# Tuning the band gap of Zn3CdSe2S2 (Cmm2) by share of Zn replaced by Mg

At which share of Zn replaced by Mg does Zn3CdSe2S2 (Cmm2) reach a band gap of 1.24 eV, within 0.04 eV? We determine this by PBEsol calculations with GPAW. Each run must use one of the settings 0, 33.3, 66.7 and 100 %. Other settings are not available.

The starting point is 100 %, with a result of 2.05 eV. Because the opening run was made at an extreme setting and already gave a value that is too high, the search can only move in one direction. We continue with 33.3 %, which yields 1.50 eV.

The last two runs, joined by a straight line, point to roughly 2 %. At 0 %, the nearest setting available, the result is 1.23 eV. The result is within the tolerance, which completes the search. In total we made three runs.